At what pressure does the shortest interatomic distance of TiO2 (C2/m) come to 1.747 Å, within 0.001 Å? To answer this, we carried out PBEsol calculations with the unnamed code. Only the settings -2, -1, 0, 0.3, 0.7, 1.5, 3, 5, 7.5 and 10 GPa are accessible in these calculations.

A first run at −2 GPa gives 1.767 Å.

At this point the value is too high. It is known that pressure usually brings the atoms closer together. Following this, we chose 1.5 GPa, which gives 1.761 Å.

A straight line through the last two runs reaches the target at about 9.67 GPa. The nearest available setting is 10 GPa, which gives 1.747 Å.

That result lies within the tolerance, so the search stops after three runs.